Screening of crystals that contain cadmium for minimum direct gap

The search seeks, among 9 crystals that contain cadmium, one with a minimum direct gap of 0.5 eV to within 0.1 eV, calculating each candidate in turn with PW91 in PySCF. Structural relaxation preceded the calculations and was done with PBEsol.

Each candidate's mean atomic mass, known in advance, is given below.

| candidate | structure | mean atomic mass (u) |
|---|---|---|
| Zn3CdS4 | P3m1 | 54.6 |
| CdS | wurtzite | 72.2 |
| CdPbSe2 | R-3m | 119.4 |
| ZnCdSe2 | P3m1 | 83.9 |
| CdAs | Pbca | 93.7 |
| CdSiCS | P3m1 | 46.1 |
| Cs2CdSnBr5Cl | Amm2 | 93.2 |
| Cd4Te2SeS | Pm | 102.0 |
| ZnCdGe2O6 | R3 | 41.9 |

In earlier results for crystals that contain cadmium, those with a higher mean atomic mass mostly showed a smaller minimum direct gap. Candidates are chosen with this in mind.

ZnCdGe2O6 is taken first and gives 2.1 eV.

To lower the result, Cd4Te2SeS, with a higher mean atomic mass of 102.0 u, is calculated next: 0.2 eV.

A straight line through the last two results puts the target at a mean atomic mass of about 92.5 u. Of those left, Cs2CdSnBr5Cl comes nearest (93.2 u) and gives 1.7 eV.

The last two results, joined by a straight line, point to a mean atomic mass near 100.2 u. Among those left, CdAs at 93.7 u is closest, and it gives 0.5 eV.

This meets the target of 0.5 eV within the tolerance, so the crystal is the one looked for.